### Searching films that contain cadmium for a wanted electron affinity

Here the candidates are 12 films that contain cadmium, and the target is an electron affinity of 5.31 eV within 0.07 eV. We compute it with PBEsol in Quantum ESPRESSO for one crystal at a time. Earlier calculations give the band gap of each candidate, as listed in the table below.

| candidate | crystal structure | film | band gap (eV) |
|---|---|---|---|
| ZnCdO2(010) | Pmc2_1 | 18.0 Å | 0.27 |
| ZnCd3Se2S2(010) | Cm | 10.3 Å | 1.65 |
| CdSnO3(11-20) | R-3 | 5.5 Å | 1.38 |
| CdHg2Te3(010) | Imm2 | 20.7 Å | 0.31 |
| Zn3CdO4(010) | Cm | 8.3 Å | 0.99 |
| BeCdSeS(11-20) | R3m | 3.9 Å | 2.79 |
| CdPbSeS(11-20) | R3m | 8.2 Å | 1.21 |
| MnCd2S3(010) | Imm2 | 18.1 Å | 0.60 |
| Zn3Cd2S5(11-20) | R3m | 5.9 Å | 2.27 |
| CdSe2O5(001) | C2/c | 13.1 Å | 3.13 |
| Cd2Hg2Te3Se(11-20) | P3m1 | 11.3 Å | 0.80 |
| CdPbS2(11-20) | R-3m | 4.0 Å | 1.96 |

What we know from films that contain cadmium is that a larger band gap tends to come with a smaller electron affinity. The choice of candidates follows from this.

Starting with CdSe2O5(001), we find an electron affinity of 3.51 eV. The result is below target, so Cd2Hg2Te3Se(11-20), with a smaller band gap of 0.80 eV, is next. It gives 4.42 eV. As the value falls short of the target, the next candidate is chosen with a smaller band gap. This is ZnCdO2(010) (0.27 eV), which yields 5.33 eV. This crystal matches the target of 5.31 eV, and the search ends after three runs.